Target: a transverse speed of sound of 2.72 km/s, with a tolerance of 0.09 km/s, from a pool of 11 crystals of space group P-6m2. We calculate candidates one by one with SevenNet-0 in SevenNet.

Listed below is the known mean atomic mass for each of the candidates.

| candidate | mean atomic mass (u) |
|---|---|
| Zr2V | 78 |
| TiNb2CN2 | 46 |
| NiCuIr2 | 127 |
| Ti2V | 49 |
| Cu5Pt3 | 113 |
| Ni2BiSb | 112 |
| Hf2V | 136 |
| TiMo2CN2 | 47 |
| InNi2Sb | 88 |
| Mg4ZnNi3O8 | 29 |
| Co2NiCu | 60 |

In earlier results for crystals of space group P-6m2, the transverse speed of sound was mostly lower where the mean atomic mass was higher. This tells us which candidate to try next.

1. First up is TiMo2CN2, which gives 3.63 km/s.
2. Too high, which points to a higher mean atomic mass. Zr2V, at 78 u, gives 1.77 km/s.
3. From the last two results, a straight line gives a mean atomic mass of about 62 u. Closest among the rest is Co2NiCu at 60 u, which gives 2.71 km/s.

That is close enough to 2.72 km/s. This crystal is the answer, and the search took three runs.